### Search over biaxial strain in the (001) plane for a set in-plane stress of CoNiPdRu (Pmmm)

Goal for CoNiPdRu (Pmmm): find the biaxial strain in the (001) plane that gives an in-plane stress of -10.692 GPa, to within 0.900 GPa. Runs are done in UPET at the PET-OMat-S level. Calculations are limited to -3, -1.5, +1.5 and +3 %.

Beginning with +3 %, the value comes out at 6.739 GPa. So far the value is too high. Known from physics: more stretching needs more tensile stress. Next run uses -1.5 % and gives -4.609 GPa. Drawing a straight line through the two latest results points to roughly -3.9 %. At -3 %, the nearest setting, the value is -10.396 GPa. This meets the target of -10.692 GPa. Search ends.